At which biaxial strain in the (001) plane does LaTiSi2 (Pmn2_1) have a mean nearest-neighbour distance of 2.6133 Å? We accept a deviation of 0.0008 Å. The calculations use PET-OMAD-S in UPET 0.3.1. You can run the calculation at -0.5, 0, +0.5 and +1 %, but at no other setting.

First we calculate at 0 %. This gives 2.6085 Å. The current value is too low. Because stretching a crystal usually moves its atoms apart, the next setting is +0.5 %. This run gives 2.6138 Å.

This is within the tolerance, so the search ends. If we interpolate between the runs, we get exactly 2.6133 Å at about +0.453 %.